### Biaxial strain in its plane required for a target density of states near the Fermi level in NbSeS (single layer)

This record addresses the following question: at which biaxial strain in its plane does the density of states near the Fermi level of NbSeS (single layer) reach 0.98 states/eV per atom, within 0.01 states/eV per atom? The answer is determined by calculations with PW91 in VASP 6.6.1. The search is restricted to the computed settings, namely 0, +1, +2 and +3 %.

At 0 %, the initial calculation yields 0.95 states/eV per atom. A value that is too low at the outermost setting leaves only one direction open. This was the outcome of the first run, and the search continued with +2 %, which gave 1.01 states/eV per atom.

On a straight line through the last two results, the target lies at approximately +1.0 %. At +1 %, the closest available setting, the value is 0.98 states/eV per atom. This is within the tolerance, and the search ends here.

A complete list of the runs described above follows, arranged in the order of execution.

| strain (%) | DOS within 0.2 eV of the Fermi level (states/eV per atom) |
|---|---|
| 0 | 0.95 |
| 2 | 1.01 |
| 1 | 0.98 |